The aim of this search is to find the biaxial strain in the (0001) plane at which the band gap of Y2MgTe4 (P-6m2) reaches 1.320 eV, within 0.003 eV. Each run is an r2SCAN calculation in VASP 6.6.1. The set of settings for which runs can be carried out is fixed to -1, 0, +1 and +2 %.

The first run, at 0 %, gives 1.327 eV. The value is too high. Since one run alone does not tell which direction lowers it, a second run follows at +2 %, giving 1.393 eV. The result moved away from the target. The search therefore turns to the other side, at −1 %, which gives 1.311 eV. The search ends without a setting inside the tolerance. Between −1 % and 0 %, two adjacent settings, the result passes through 1.320 eV, yet neither run is close enough. The nearer one is 0 %, giving 1.327 eV, and a linear estimate puts the target at roughly −0.4 %.

For reference, the following table gives each run in sequence, as it was performed.

| strain (%) | band gap (eV) |
|---|---|
| 0 | 1.327 |
| 2 | 1.393 |
| −1 | 1.311 |